The aim is to find the biaxial strain in the (001) plane at which the minimum direct gap of GaAlP2 (Pmn2_1) reaches 2.701 eV, within 0.020 eV. This is determined by calculations with PBE0@PBE in GPAW 26.7.0. These calculations start from structures relaxed with a different method, PBEsol. Only the settings -3, -1.5, 0, +1.5 and +3 % can be used for the runs.

At 0 %, the first calculation yielded 2.897 eV. As the result lies above the target and the trend is not yet known, a second point was calculated at −3 %, with the result 3.002 eV. Since the result departed further from the target, the search was continued on the other side at +1.5 %, where 2.706 eV was obtained. The target of 2.701 eV is thereby met within the tolerance, and the search was stopped.